At which pressure does the minimum direct gap of AlInAs2 (R3m) reach 1.352 eV, within 0.030 eV? Calculations with rSCAN in VASP answer this. Runs can only be done at 0, 2, 4 and 8 GPa. Nothing in between is available.

Starting at 0 GPa, the calculation returns 1.023 eV.

Run 1 was at an end of the available range. The value was too low. The search continues on the one remaining side. Setting 4 GPa gives 1.353 eV. This lies within the tolerance, and the search ends.